### Finding the strain along [010] under uniaxial stress that gives Nb3VO8 (Cmmm) a target mean nearest-neighbour distance

For Nb3VO8 (Cmmm), the mean nearest-neighbour distance should come to 1.9771 Å, within 0.0010 Å. Calculations with r2SCAN in the unnamed plane-wave code determine the strain along [010] under uniaxial stress needed. Calculations are available only at the following settings: -3, -2, -1 and 0 %.

We start at 0 % and obtain 1.9994 Å. So far the result is too high. It is known that stretching a crystal usually moves its atoms apart. The search therefore continues with −2 % and obtains 1.9851 Å. A straight line through the last two runs reaches the target at about −3.1 %. The nearest available setting is −3 %, which gives 1.9777 Å. That falls within the tolerance, which ends the search. It took three runs in total.